Finding the share of Sb replaced by P that gives AlSb (zinc blende) a chosen density

Calculations with LDA, run in CP2K, can tell us at which share of Sb replaced by P the density of AlSb (zinc blende) comes to 4.225 g/cm³, within a tolerance of 0.070 g/cm³. It helps to keep in mind that the calculations cover just 0, 25, 50, 75 and 100 %, and nothing beyond these settings.

We begin at 0 %, which gives 4.352 g/cm³.
The first run already used a setting at one end of the available range, and its result came out too high. That leaves only settings on one side to try, so the next run uses 25 %. It gives 4.017 g/cm³.
No available setting hits the target. The neighbouring settings 0 % and 25 % bracket 4.225 g/cm³, yet both results miss it by more than the tolerance allows. The nearest is 0 %, which gives 4.352 g/cm³, and a linear estimate between them places the target at roughly 9 %.